### A crystal with a set minimum direct gap, chosen from crystals of space group R32

One candidate at a time, LAK calculations in VASP 6.6.1 give the minimum direct gap of 15 crystals of space group R32, with the aim of reaching 3.804 eV within 0.200 eV. The calculations start from structures that had been relaxed beforehand with PBEsol.

The candidates are listed below together with their known mean atomic masses.

```
candidate  mean atomic mass (u)
SrSc2TiO6                  32.1
YAlSe3                     70.6
Al2SnPbO6                  47.6
CaSc2ZrO6                  31.7
SrTiIn2O6                  46.1
YAlS3                      42.4
La2ZrPbO6                  67.2
LiP2HO6                    16.6
YAlO3                      32.8
ScAlO3                     24.0
BaAl2SnO6                  40.6
SrZrAl2O6                  32.9
LaSc2InO6                  44.0
SrSc2HfO6                  45.2
AlInO3                     38.0
```

Since earlier results for crystals of space group R32 show that those with a higher mean atomic mass mostly have a smaller minimum direct gap, the mean atomic mass of each candidate offered a guide to where its minimum direct gap would lie.

ScAlO3 is calculated first. Its minimum direct gap is 5.365 eV. This is too high, so a crystal with a higher mean atomic mass is next: BaAl2SnO6, whose mean atomic mass is 40.6 u. It gives 0.983 eV. A straight line through the last two results puts the target at a mean atomic mass of about 29.9 u. Of the candidates left, CaSc2ZrO6 comes nearest (31.7 u), and it gives 3.808 eV. The crystal therefore meets the condition, and no further candidates need to be checked.